Matching a target linear thermal expansion coefficient at 300 K within crystals that contain tantalum

Which of 12 crystals that contain tantalum has a linear thermal expansion coefficient at 300 K of 8.6 ×10⁻⁶/K, within 0.2 ×10⁻⁶/K? You calculate the linear thermal expansion coefficient at 300 K for one candidate at a time with PBEsol in VASP 6.6.1. We start from known values. The next table gives the shear modulus of each candidate from earlier work.

<table>
<tr><th>candidate</th><th>shear modulus (GPa)</th></tr>
<tr><td>TaMoC2 (P-3m1)</td><td>204.5</td></tr>
<tr><td>TaInNi2 (Heusler)</td><td>60.7</td></tr>
<tr><td>TiTaRh6 (Fm-3m)</td><td>160.7</td></tr>
<tr><td>Ta2Si (I4/mcm)</td><td>116.0</td></tr>
<tr><td>Ta3Au (Pm-3n)</td><td>75.4</td></tr>
<tr><td>Ta3V (Fm-3m)</td><td>56.6</td></tr>
<tr><td>TaPdSi (Pnma)</td><td>89.6</td></tr>
<tr><td>Zr3TaC4 (Pm-3m)</td><td>190.7</td></tr>
<tr><td>LiTaO3 (P6_322)</td><td>119.4</td></tr>
<tr><td>LiTaO3 (R3c)</td><td>91.3</td></tr>
<tr><td>TaAl3 (P4/mmm)</td><td>43.8</td></tr>
<tr><td>TaN (I4_1md)</td><td>270.0</td></tr>
</table>

We pick candidates with a simple rule that holds for crystals that contain tantalum: a higher shear modulus usually comes with a smaller linear thermal expansion coefficient at 300 K. LiTaO3 (R3c) comes first, with a linear thermal expansion coefficient at 300 K of 11.0 ×10⁻⁶/K. Since the value exceeds the target, TiTaRh6 comes next, with a higher shear modulus of 160.7 GPa. It gives 7.5 ×10⁻⁶/K. A straight line through the last two results puts the target at a shear modulus of about 138.9 GPa. Of the candidates left, LiTaO3 (P6_322) comes nearest with 119.4 GPa, and it gives 8.7 ×10⁻⁶/K. The value is close enough to 8.6 ×10⁻⁶/K, so this crystal is the answer.